## On the strain along [001] under uniaxial stress required for a given band gap of PbTiO3 (I4/m)

Calculations with r2SCAN, performed in GPAW 26.7.0, are used to determine the strain along [001] under uniaxial stress at which PbTiO3 (I4/m) attains a band gap of 2.80 eV, to within 0.02 eV. The set of settings at which calculations were possible is limited to -3.6, -2.4, -1.2 and 0 %.

The search begins at -3.6 %, where the value obtained is 2.83 eV.

A value that is too high at an extreme setting leaves only one direction open. Accordingly, -1.2 % was examined next, and it gave 2.66 eV.

The results at -3.6 % and -1.2 % lie on either side of the target, so the next run is placed between them, at -2.4 %. It gives 2.74 eV.

No setting satisfies the requirement. The target, 2.80 eV, falls between the results obtained with the neighbouring settings -3.6 % and -2.4 %, and neither is within the tolerance. Setting -3.6 % comes nearest, with 2.83 eV. Interpolating linearly between the two gives approximately -3.2 %.